### Finding the biaxial strain in the (110) plane at which BaF2 (fluorite) reaches a target volume per atom

Exercise: at which biaxial strain in the (110) plane does the volume per atom of BaF2 (fluorite) reach 20.02 Å³, within 0.03 Å³? Calculations with PBE in SIESTA answer this. Runs are possible only at -3, -2, -1 and 0 %.

Run 1, at 0 %, gives 20.25 Å³.

So far the result is too high, and stretching a crystal usually gives it more volume. This points to -2 %, which gives 19.81 Å³.

Drawing a straight line through the last two points puts the target near -1.0 %. We run the nearest setting, -1 %, and get 20.02 Å³.

Close enough to 20.02 Å³, within the tolerance. Done.